### Screening crystals of space group Pmm2 for maximum zone-centre phonon frequency without LO shift

The aim is a crystal among 11 crystals of space group Pmm2 whose maximum zone-centre phonon frequency without LO shift is 731 cm⁻¹, within 20 cm⁻¹. The maximum zone-centre phonon frequency without LO shift is obtained with SevenNet-l3i5 in SevenNet 0.13.0 for one candidate after another.

Below is the mean nearest-neighbour distance of each candidate, taken from earlier calculations.

| candidate | mean nearest-neighbour distance (Å) |
|---|---|
| AlSb3As4 | 2.641 |
| NiCu5Sn2 | 2.618 |
| VWN2 | 2.123 |
| SrHfTiSnO6 | 2.047 |
| Cs2TaNbO6 | 2.141 |
| Al4Co2NiIr | 2.465 |
| Zr2HfSiO8 | 1.997 |
| ZrHfGe2O8 | 2.073 |
| LiZrNbAu | 2.738 |
| Zr2HfVN4 | 2.191 |
| TaAlPb2O6 | 2.108 |

Earlier results for crystals of space group Pmm2 show that those with a larger mean nearest-neighbour distance mostly have a lower maximum zone-centre phonon frequency without LO shift. This trend guided the choice of candidates. First, VWN2 is calculated: 634 cm⁻¹. The target lies above this value, so Zr2HfSiO8, at a smaller mean nearest-neighbour distance of 1.997 Å, is calculated next: 740 cm⁻¹. This is the crystal sought. The search took two runs.